## Finding the thickness of a film with (110) faces at which ZnTe (zinc blende) reaches a target band gap

Here is how I found the thickness of a film with (110) faces at which ZnTe (zinc blende) has a band gap of 2.48 eV, to within 0.06 eV. All runs were done with GLLB-SC in GPAW. For the structures, I took the ones previously relaxed with r2SCAN. I should add that I can only run the calculations at 4.4, 8.7, 13.1 and 17.5 Å and at nothing in between.

My starting point was 13.1 Å, and the result there was 2.64 eV. Since the result was too high and one point alone gives no direction, I added a run at 4.4 Å, which came out at 3.57 eV. Since the last step made things worse, I went to 17.5 Å on the other side instead, where the result was 2.46 eV. Since this lies within the tolerance, the search was complete after three runs.